### Finding a target formation energy among crystals that contain tellurium

I tried to identify which of 12 crystals that contain tellurium has a formation energy matching -0.690 eV/atom within 0.020 eV/atom. For this I ran PBE+D3(BJ) calculations in SIESTA, one candidate at a time.

The candidates and their known mean atomic mass are given in the following table.

| candidate | structure | mean atomic mass (u) |
|---|---|---|
| Hg8Te6SeS | Amm2 | 155.1 |
| MgZn3Te2S2 | P3m1 | 67.5 |
| MgHgTeSe | R3m | 107.9 |
| Mg2Zn2Te3Se | Pm | 80.1 |
| Al4TeSeS2 | P3m1 | 47.3 |
| In4TeSeS2 | P3m1 | 91.2 |
| Al3GaTeSe3 | Cm | 64.4 |
| TeSe5 | C2 | 87.1 |
| Mg6Te4SeS | C222 | 63.9 |
| AlGa2In9Te3Se9 | P31m | 95.6 |
| ZnIn2Te3Se | Cm | 108.1 |
| Ga8TeSe6S | Cm | 74.5 |

Earlier results for crystals that contain tellurium show that those with a higher mean atomic mass mostly have a higher formation energy. I used this to guide my choice.

I started with Hg8Te6SeS, which gave -0.169 eV/atom. Since the result was above the target, I moved to a lower mean atomic mass and tried AlGa2In9Te3Se9 (95.6 u), which gave -0.441 eV/atom. Because the result was too high, I looked for a lower mean atomic mass and chose MgZn3Te2S2 at 67.5 u. I got -0.675 eV/atom. This crystal is the one I was looking for, so the search ended there.